Setting the pressure for a target mean nearest-neighbour distance in Al3In2As3P2 (R3m)

Which pressure brings the mean nearest-neighbour distance of Al3In2As3P2 (R3m) to 2.44 Å, give or take 0.01 Å? Runs with r2SCAN in the unnamed code settle it. The available runs cover 0, 2, 4 and 8 GPa and nothing in between.

A first run at 0 GPa returns 2.46 Å. It is known that pressure usually brings the atoms closer together. With the current value too high, the search moves to 4 GPa and obtains 2.42 Å. A straight line through the last two runs reaches the target at about 2.0 GPa. The nearest available setting is 2 GPa, which gives 2.44 Å. With the target reached within the tolerance, no further runs are needed. In total the search took three runs.